We want the mean nearest-neighbour distance of HfTi3O8 (Cmmm) to come to 1.9895 Å, within 0.0020 Å, by changing the biaxial strain in the (010) plane. Calculations with CHGNet 0.3.0 in the chgnet package show when it does. Keep in mind that runs can be done at -1.5, -0.75, 0, +0.75 and +1.5 % and nowhere in between.

At -0.75 %, the first result is 1.9724 Å. Because stretching a crystal usually moves its atoms apart, a value that is too low points to 0 %. That run gives 1.9820 Å. Draw a straight line through the last two results: it hits the target near +0.59 %. The nearest setting we can use is +0.75 %, and it gives 1.9889 Å. This is within the tolerance, so the search stops here.